To find the pressure that gives Hf2GeSnO8 (Immm) a band gap of 2.17 eV within 0.01 eV, I ran a series of PBEsol calculations with the unnamed code. I could run the calculations only at the following settings: 0, 2.5, 5, 7.5 and 10 GPa.

A first run at 0 GPa resulted in 1.97 eV. At the extreme setting used first, the result came out too low. This left settings on one side only, and the following run, at 5 GPa, gave 2.11 eV. A straight line through the last two runs reaches the target at about 7.1 GPa. The nearest available setting is 7.5 GPa, and it gave 2.17 eV. This is within the tolerance, so the search ended there after three runs.